**The strain along [001] under uniaxial stress at which Zr3HfTiN5 (Cm) reaches a target uniaxial stress**

We look for the strain along [001] under uniaxial stress at which the uniaxial stress of Zr3HfTiN5 (Cm) reaches -3.07 GPa within 0.60 GPa, and answer this with PET-MAD-S 1.6 calculations in UPET 0.3.1. Calculations are possible at -2.4, -1.2, +1.2 and +2.4 % and at no intermediate or further settings.

At +1.2 %, the first run yields 2.95 GPa.

The current result is too high. It is known that more stretching needs more tensile stress. The search accordingly steps to -1.2 %, where the value becomes -3.32 GPa.

The result meets the target within the tolerance, and the search stops after two runs.